The question here is which biaxial strain in the (010) plane brings the volume per atom of SrGa2In2 (Imm2) to 25.920 Å³, with a tolerance of 0.030 Å³. The runs were done with PBE in CP2K 2026.2. Only the settings -2.4, -1.6, -0.8 and 0 % are available for runs.

Our first run is at 0 %. It yields 26.360 Å³.

So far the result is too high, and stretching a crystal usually gives it more volume. That points to −0.8 % as the next setting. It gives 26.149 Å³.

A straight line through the last two runs reaches the target at about −1.67 %. The nearest available setting is −1.6 %, which gives 25.899 Å³.

The result lies within the tolerance, and the search is done after three runs.